The task is to find the shear strain ε_xy at which CdSe (zinc blende) has a band gap of 0.30 eV, within 0.01 eV. Each trial is an LDA calculation in the unnamed code. We are restricted to the settings 0, +0.86, +1.14, +1.43, +1.71 and +2 %, since runs are possible at these and at no others.

The first run, at 0 %, gives 0.41 eV. The opening run, at an extreme setting, gave too high a value. That leaves settings on a single side. Next is +0.86 %, with a result of 0.36 eV. The straight line through the last pair of points crosses the target at about +1.89 %, so the next run is at +2 %, the nearest setting. It yields 0.30 eV. This lies within the tolerance, so we are finished after three runs.